Calculations with HSE06@PBE in GPAW locate the biaxial strain in the (11-20) plane that brings the band gap of AlGaO3 (R3c) to 5.45 eV, within 0.03 eV. All structures are those obtained by prior relaxation with PBEsol. The runs are restricted to -2, -1, 0, +1 and +2 %.

The first run, at +1 %, gives 5.54 eV. The result exceeds the target, and a single run fixes no direction, so a trial at -1 % is made, giving 5.80 eV. A linear estimate places the target at about +1.7 %. The run at the nearest setting, +2 %, yields 5.38 eV. Between the neighbouring settings +1 % and +2 %, the result passes 5.45 eV, but neither setting comes within the tolerance. +2 % comes closest, with 5.38 eV. A linear estimate puts the target at about +1.6 %.